Our goal was a minimum direct gap of 0.93 eV, within 0.01 eV, for V4Ag2O11 (C2/m). The question was which strain along [001] under uniaxial stress gave this, and we found out by calculation with PBE in Quantum ESPRESSO. We could only run calculations at -1.5, 0, +1.5 and +3 %, so we limited the search to these settings.

As a starting point we chose 0 %. The result was 0.88 eV. That was too low. To learn which way the value changed, we ran a second calculation at -1.5 %, which gave 0.84 eV.

A straight line through the last two runs reached the target at about +1.9 %. The nearest setting available was +1.5 %, which gave 0.93 eV. Since this was close enough to the target of 0.93 eV, no further runs were needed.